Candidate by candidate, LDA calculations in SIESTA test 13 crystals of space group P-3m1 for a longitudinal speed of sound within 0.20 km/s of 8.51 km/s.

The search can draw on the mean atomic mass, known for all candidates and listed below.

```
candidate  mean atomic mass (u)
Sn3SeS2                    83.2
HfMoN2                     75.6
Mg3As2                     44.6
Sc2GaN3                    33.6
Al3Co2                     39.8
BaNa2S2                    49.5
Mg3Bi2                     98.2
AlIn2As3                   80.2
NbVN2                      43.0
BaMg2Bi2                  120.8
BaLi2S2                    43.1
Mg3Sb2                     63.3
CaMg2Bi2                  101.3
```

Earlier results for crystals of space group P-3m1 show that those with a higher mean atomic mass mostly have a lower longitudinal speed of sound. This trend guides the choice of candidates. For HfMoN2, the first candidate, the calculation returns 7.17 km/s. That is too low, so we pick a crystal with a lower mean atomic mass: Mg3Sb2, with 63.3 u. It gives 4.27 km/s. Against expectation, Mg3Sb2 takes the result further from the target. The mean atomic mass clearly does not settle everything, and the search goes on. To raise the value, we try Sc2GaN3, with a mean atomic mass of 33.6 u, which is lower. It returns 8.61 km/s. The result meets the target of 8.51 km/s, so this crystal is the answer.